### Crystals that contain sodium: locating a target minimum direct gap

Among 11 crystals that contain sodium, the one sought has a minimum direct gap of 3.4 eV, allowing 0.3 eV. Its minimum direct gap is obtained candidate by candidate with GLLB-SC in GPAW. All structures were first relaxed with r2SCAN.

For every candidate the mean atomic mass is already available:

| candidate | mean atomic mass (u) |
|---|---|
| Na3AlP2 (Ibam) | 26.3 |
| Na3YBr6 (Fm-3m) | 63.7 |
| Na3Sb (P6_3/mmc) | 47.7 |
| NaReO4 (I4_1/a) | 45.5 |
| Na2SeO4 (Cmcm) | 27.0 |
| NaTaN2 (R-3m) | 58.0 |
| NaAuRe2O8 (I-4) | 60.0 |
| NaInTe2 (I4/mcm) | 98.3 |
| NaBF4 (Cmcm) | 18.3 |
| Na2GeO3 (Cmc2_1) | 27.8 |
| Na4Br3Cl (Pm-3m) | 45.9 |

Earlier results for crystals that contain sodium show that those with a higher mean atomic mass mostly have a smaller minimum direct gap. This guides the choice among the candidates.

Starting with Na4Br3Cl gives 8.2 eV. With the result too high, NaAuRe2O8 is chosen for its higher mean atomic mass of 60.0 u. It returns 2.7 eV. From a linear estimate the target lies near a mean atomic mass of 58.2 u. Among the candidates left, NaTaN2 at 58.0 u is closest. It returns 3.3 eV. With this result, the crystal sought has been found, and the search stops after three runs.